The task is to find the pressure at which Si2GeSn3N8 (Cm) has a band gap of 2.464 eV, within 0.010 eV, using G0W0@r2SCAN in VASP. All structures had first been relaxed, using r2SCAN. The choice is limited to 0, 2.5, 5 and 10 GPa, since runs are possible only there.

The first result, at 5 GPa, is 2.495 eV.

This is too high, and one run does not show which way to go, so a second run follows at 10 GPa. It gives 2.618 eV.

The last step went the wrong way, so the next run is at 2.5 GPa, on the other side. It gives 2.424 eV.

The search ends without a match. Settings 2.5 GPa and 5 GPa are neighbours whose results enclose 2.464 eV, yet both miss the tolerance. The best available is 5 GPa (2.495 eV), and interpolating between the two gives about 3.9 GPa.

The complete set of runs, in chronological order, is given in the table.

```
pressure (GPa)  band gap (eV)
5                       2.495
10                      2.618
2.5                     2.424
```